# Screening crystals of space group P2/m by shear modulus

Which of these 14 crystals of space group P2/m reaches a shear modulus of 129.0 GPa? A miss of up to 4.0 GPa is allowed. We compute the shear modulus of one candidate after another, using PET-OMAD-S in UPET.

From earlier calculations we have the mean nearest-neighbour distance of all candidates. The table lists them.

\begin{tabular}{lr}
\hline
candidate & mean nearest-neighbour distance (Å) \\
\hline
Si5Sn & 2.390 \\
Cu3PtSn4 & 2.608 \\
AgMo3 & 2.628 \\
NbWMo2 & 2.732 \\
Ag3PtSn4 & 2.750 \\
Ag3PdSn4 & 2.746 \\
Hf4Si3Ge & 2.698 \\
Zn3Pt4Sn3 & 2.598 \\
Ti3Ta2NbC6 & 2.161 \\
Au3PtSn4 & 2.757 \\
TiMo2N3 & 2.096 \\
YScAlGaN4 & 2.074 \\
TaW3O8 & 1.975 \\
LuScIn2N4 & 2.285 \\
\hline
\end{tabular}

Earlier work on crystals of space group P2/m helps here. In those crystals, the shear modulus mostly falls as the mean nearest-neighbour distance rises. So we pick candidates accordingly. Our first choice is Zn3Pt4Sn3. The calculation gives 36.2 GPa. A smaller mean nearest-neighbour distance should bring the value up. So we try TaW3O8, at 1.975 Å. The result is 126.5 GPa. That is the crystal we wanted. It took two runs.